Among 10 crystals that contain molybdenum, which has a maximum zone-centre phonon frequency without LO shift of 321.49 cm⁻¹? We accept a deviation of 10.00 cm⁻¹. The maximum zone-centre phonon frequency without LO shift comes from PET-MAD-S 1.6 calculations in UPET 0.3.1, one candidate at a time.

From earlier calculations, the candidates have these bulk moduli:

| candidate | structure | bulk modulus (GPa) |
|---|---|---|
| HfMoCN | R3m | 266.6 |
| TaWMo2 | P2/m | 196.4 |
| MoP | WC type | 196.2 |
| HfTiW2Mo2 | Imm2 | 176.1 |
| TaMo2N3 | P6_3/mmc | 293.5 |
| ZrMoSiC | R3m | 187.8 |
| WMoBiP3 | Cm | 147.1 |
| Ti2MoCN2 | I4/mmm | 273.4 |
| Nb3Mo2N5 | R-3m | 258.5 |
| HfMoAs4 | Cm | 106.2 |

Earlier results for crystals that contain molybdenum link the two properties: a higher bulk modulus usually means a higher maximum zone-centre phonon frequency without LO shift. We use this to choose.

The first candidate is MoP. Its maximum zone-centre phonon frequency without LO shift comes out as 369.95 cm⁻¹.

The result exceeds the target, so a lower bulk modulus is needed. HfTiW2Mo2 has 176.1 GPa and gives 326.05 cm⁻¹.

This is the crystal we looked for.